Sought here is the pressure at which In2NiCu2Ag3 (R3m) attains a change in volume per atom of -3.79 %, within 0.40 %, as calculated with PBEsol in VASP 6.6.1. For this search, the permitted settings are 5, 10, 15 and 20 GPa and no others.

At 20 GPa, the first run gives -11.24 %. A value that is too low, from a first run at an extreme setting, leaves settings on one side only. Next in line was 10 GPa, which gave -6.61 %. According to a straight line through the last two runs, about 3.9 GPa should meet the target. The run at 5 GPa, the closest setting, gives -3.65 %. This lies within the tolerance, and the search ends here.

In the table that follows, each run is given in the order in which it was performed.

```
pressure (GPa)	change in volume (%)
20	-11.24
10	-6.61
5	-3.65
```